For InGaZnO4 (R3m), the biaxial strain in the (0001) plane was varied to bring the density to 6.122 g/cm³, within 0.010 g/cm³. Each run was a PBE calculation in SIESTA. The only settings at which runs could be carried out were -1.2, 0, +1.2 and +2.4 %.

A first run was made at 0 %. It gave 6.047 g/cm³. At this point the value was too low. From physics, stretching a crystal usually lowers its density. Following this, -1.2 % was run next and gave 6.125 g/cm³. As this was close enough to 6.122 g/cm³, the search was finished.